The task is to find the biaxial strain in the (111) plane at which IrO2 (Pa-3) has a density of 12.994 g/cm³, within 0.020 g/cm³. The runs use PBEsol in VASP. The calculations can be done at -1, 0, +1 and +2 % and at no other setting.

First run: 0 %, giving 12.843 g/cm³. Because stretching a crystal usually lowers its density and the current value is too low, the next setting to try is -1 %. This yields 13.003 g/cm³. The result is close enough to the target 12.994 g/cm³. No further run is needed.